At which share of In replaced by Ga does the transverse speed of sound of InN (zinc blende) come to 2.6 km/s, within 0.1 km/s? This is answered with calculations using SevenNet-l3i5+D3(BJ) in SevenNet 0.13.0. At settings other than 0, 25, 50, 75 and 100 %, no runs could be done.

We start at 100 %, which gives 3.8 km/s. With the first run at the limit of the range and its value too high, only the settings on the far side were left to try. 50 % came next and gave 3.2 km/s. The direction was right, but the step was too small. A run further on, at 0 %, gives 2.6 km/s. The result lies close enough to 2.6 km/s to count as a match, and the search stopped here.